We calculate the maximum zone-centre phonon frequency without LO shift of 13 crystals of space group P-4m2 one after the other with PET-OMAD-S in UPET, until a value lies within 20.00 cm⁻¹ of 437.01 cm⁻¹. Earlier calculations already provide the volume per atom for each candidate. These values are:

```
candidate   volume per atom (Å³)
Si2GeC                     14.98
AlGa2Sb4As                 29.89
BiAsO4                     12.54
Hg4Te3Se                   33.14
SiGe3                      21.96
ScInCdC2                   16.92
GePbC2                     14.77
SiPbC2                     13.76
Ga3AlN4                    11.16
NaLiHgTe2                  30.17
Cd3HgTe4                   34.36
AlInP2                     22.76
Ga2SbN                     18.65
```

The search draws on a trend seen earlier for crystals of space group P-4m2: a larger volume per atom mostly comes with a lower maximum zone-centre phonon frequency without LO shift. First, BiAsO4 is calculated. Its maximum zone-centre phonon frequency without LO shift is 569.21 cm⁻¹. Too high. Next is Ga2SbN, whose volume per atom is larger at 18.65 Å³. Result: 438.92 cm⁻¹. This crystal meets the target of 437.01 cm⁻¹, and the search stops here.